### Searching among crystals that contain hafnium for a chosen formation energy

Here we search among 9 crystals that contain hafnium for a crystal with a formation energy of −0.997 eV/atom, give or take 0.100 eV/atom. Each candidate is calculated separately with SevenNet-l3i5 in SevenNet.

To guide the search, we use the mean atomic mass, which is already known for every candidate and is listed in the following table.

```
candidate,mean atomic mass (u)
HfSn3O8 (Pmmm),55
Li2HfF6 (P-31m),34
Zr2HfAl3Ni3 (Amm2),69
Sr2ZrHfO6 (Amm2),54
HfTeO4 (Cmmm),62
HfTi2N3 (P-3m1),53
CsHf2AlS5O (Amm2),69
Hf2Si (I4/mcm),128
HfTiSbP (P-6m2),95
```

A helpful pattern comes from earlier results for crystals that contain hafnium: when the mean atomic mass is higher, the formation energy is mostly higher too. We use this to decide where to look.

1. The first candidate is CsHf2AlS5O, and the calculation gives a formation energy of −1.531 eV/atom.
2. To bring the value up toward the target, we pick a crystal with a higher mean atomic mass, namely HfTiSbP with 95 u. It yields −0.969 eV/atom.

Since this result falls within the tolerance, we have found the crystal that matches −0.997 eV/atom, after two runs.